**Worked example: the biaxial strain in the (0001) plane at which Sb (R-3m) reaches a given maximum zone-centre phonon frequency without LO shift**

For Sb (R-3m) we seek the biaxial strain in the (0001) plane that brings its maximum zone-centre phonon frequency without LO shift to 147 cm⁻¹, allowing a tolerance of 1 cm⁻¹. The calculations are run with PBE in SIESTA 5.4.2. It should be borne in mind that the computations are limited to 0, +1.2, +2.4 and +3.6 %.

Starting at 0 %, the result is 149 cm⁻¹. The opening run, at an extreme setting, gave too high a value. That leaves settings on a single side. Next is +1.2 %, with a result of 143 cm⁻¹. The target of 147 cm⁻¹ lies between the results for 0 % and +1.2 %, which are neighbouring settings, but neither result is within the tolerance. The closer of the two is 0 %, with 149 cm⁻¹. A straight line between the two results reaches the target at about +0.4 %.